For GaAlN2 (R3m), the electron affinity depends on thickness of a film with (11-20) faces. The aim is a value of 4.007 eV, within 0.010 eV. The calculations are done with PBE in Quantum ESPRESSO 7.5. The settings at which a calculation may be performed are restricted to 4.7, 6.3, 7.9 and 9.5 Å.

The first run is at 6.3 Å. It gives 3.791 eV. The result falls short of the target. A second run is needed to find the direction. At 9.5 Å the value is 3.720 eV. The value moved away from the target. The direction must change. A run at 4.7 Å gives 4.013 eV. The target is 4.007 eV, and this is within the tolerance. We stop here.